The target was a density of 3.23 g/cm³, within 0.01 g/cm³, for AlB2PN2 (P3m1), to be reached by choosing the biaxial strain in the (0001) plane. The calculations were done with MACE-MPA-0 in MACE. Runs were possible only at -3, -2, -1 and 0 %.

The first run, at 0 %, gave 3.09 g/cm³. The value so far was too low. Since stretching a crystal usually lowers its density, the next run used -2 %, which gave 3.18 g/cm³.

A straight line through the last two runs reached the target at about -3.1 %. The nearest available setting was -3 %, which gave 3.23 g/cm³. Since this lay within the tolerance, the search was complete.

The runs described above are collected in the table below, in the order in which they were performed.

| strain (%) | density (g/cm³) |
|---|---|
| 0 | 3.09 |
| -2 | 3.18 |
| -3 | 3.23 |